# Target band gap for FeC5O5 (C2/c): a scan over pressure

The target is a band gap of 4.758 eV for FeC5O5 (C2/c), with a tolerance of 0.009 eV. The setting varied is the pressure. Each run uses HSE06+D3(BJ) in VASP 6.6.1. All calculations start from structures that r2SCAN+D3(BJ) had already relaxed. Only the settings 0, 1.5, 3 and 4.5 GPa were available for the runs.

At 0 GPa, the calculation yields 4.859 eV. Since the first setting lies at one end of the range, a result that is too high leaves only one side open. The search moves to 1.5 GPa. This run gives 4.758 eV. This is close enough to the target value of 4.758 eV. The search therefore ends.